Objective: find the pressure at which the lattice parameter c of MnTe (NiAs type) reaches 6.18 Å, within 0.02 Å. Method: PBEsol calculations in VASP 6.6.1. Calculations can be carried out for 0, 2, 4 and 6 GPa only, and at no other setting.

At 4 GPa, the first result is 6.03 Å.

Status: too low. Because pressure usually shortens the lattice parameters, the search moves to 0 GPa, which yields 6.24 Å.

The last two runs, joined by a straight line, give an estimate of about 1.1 GPa. The next run is at 2 GPa, the nearest setting available, and gives 6.13 Å.

The results for the adjacent settings 0 GPa and 2 GPa enclose 6.18 Å, yet each lies outside the tolerance. The closest result belongs to 2 GPa and amounts to 6.13 Å. Joining the two results by a straight line gives an estimate of about 1.1 GPa for the target.